The goal is to find the strain along [1-100] under uniaxial stress at which the minimum direct gap for Sn4Se3S5 (R3m) comes to 0.371 eV, within 0.009 eV. I ran PBEsol calculations in VASP 6.6.1 at several settings. The calculations can only be done at -2.25, -1.5, -0.75 and 0 %. Any answer has to come from that set.

The first run, at 0 %, gives 0.537 eV. Since the first run used an extreme setting and its value was too high, the search can only move one way from there. The next run, with -1.5 %, gave 0.425 eV. Drawing a straight line through the last two results puts the target at roughly -2.22 %. The closest available setting, -2.25 %, gives 0.366 eV. Good enough, as it's inside the tolerance, and the search ends there.